# Screening of cadmium-doped crystals for substitution energy

Which of 8 cadmium-doped crystals has a substitution energy of 1.870 eV, within 0.300 eV? The substitution energy is calculated for one candidate at a time with PBE in VASP. The table lists the change in volume per atom of each candidate as obtained in earlier calculations.

| candidate | crystal structure | defect | change in volume (%) |
|---|---|---|---|
| LaTl3 | Cu3Au type | Cd-doped, cell of 32 atoms | -0.3 |
| LuAl2GaO6 | R3 | Cd-doped, cell of 40 atoms | 2.9 |
| YAlO3 | R-3c | Cd-doped, cell of 40 atoms | 5.1 |
| ScGaIn2O6 | R3 | Cd-doped, cell of 40 atoms | 2.4 |
| ScAl2InO6 | R3 | Cd-doped, cell of 40 atoms | 4.9 |
| Al3As2P | Cm | Cd-doped, cell of 36 atoms | 1.2 |
| NaAu2 | cubic Laves | Cd-doped, cell of 24 atoms | -0.6 |
| LaYAlGaO6 | R3 | Cd-doped, cell of 40 atoms | 5.1 |

Earlier results for cadmium-doped crystals show that those with a larger change in volume per atom mostly have a higher substitution energy, which guides the choice of candidates.

The first calculation, of Cd-doped LaYAlGaO6, yields 7.663 eV. Too high, so the search turns to a smaller change in volume per atom, choosing Cd-doped Al3As2P (1.2 %), which gives 1.703 eV. This meets the target of 1.870 eV within the tolerance, so the crystal is the one looked for.